We are given 12 crystals that contain arsenic. We look for one whose minimum optical phonon frequency equals 75.7 cm⁻¹ to within 5.0 cm⁻¹. Each candidate is calculated separately with PET-OMat-S in UPET. Earlier calculations give the mean nearest-neighbour distance of each candidate. The table below lists these values.

| candidate | structure | mean nearest-neighbour distance (Å) |
|---|---|---|
| AlGa2Sb2As | P3m1 | 2.587 |
| Ga2SbAsP2 | Imm2 | 2.474 |
| Al2BAsN4 | Pm | 1.765 |
| ZrCoAs | half-Heusler | 2.527 |
| Al4As2PN | R3m | 2.237 |
| ScIn4SbAs5N | P3m1 | 2.557 |
| Al3In2As5 | R3m | 2.515 |
| ScInAsN | P3m1 | 2.304 |
| MgSiAs2 | Pna2_1 | 2.434 |
| RuAsN | Pmn2_1 | 1.981 |
| Al5Sb2As2P | R3m | 2.508 |
| Al3SbAs2 | Imm2 | 2.515 |

For crystals that contain arsenic, earlier results link the mean nearest-neighbour distance to the minimum optical phonon frequency. A larger mean nearest-neighbour distance mostly comes with a lower minimum optical phonon frequency. The search follows this trend.

First we take Al2BAsN4. Its minimum optical phonon frequency is 132.9 cm⁻¹.

Too high. Next comes RuAsN, with a larger mean nearest-neighbour distance of 1.981 Å. It yields 148.9 cm⁻¹.

This is unexpected. The result for RuAsN is further from the target, although its mean nearest-neighbour distance pointed the other way. Other factors besides the mean nearest-neighbour distance must matter. We carry on. We are above the target. We therefore move to a larger mean nearest-neighbour distance. The candidate ScInAsN has 2.304 Å and gives 76.5 cm⁻¹.

This lies within the tolerance. The search therefore stops at this crystal.